Finding the pressure that gives Sc2SiGeO7 (Cm) the mean nearest-neighbour distance we want

Our goal here is a mean nearest-neighbour distance of 1.715 Å for Sc2SiGeO7 (Cm), within 0.001 Å. We vary the pressure and calculate each setting with rigid-ion Morse in LAMMPS. The runs are limited to 0, 4, 8 and 12 GPa, and nothing in between.

Our first try is at 0 GPa, and it comes out at 1.731 Å.

Right now we are too high. Here the physics helps: pressure usually brings the atoms closer together. That points us to 8 GPa, which gives 1.715 Å.

We now hit 1.715 Å within the tolerance, which finishes the search after two runs.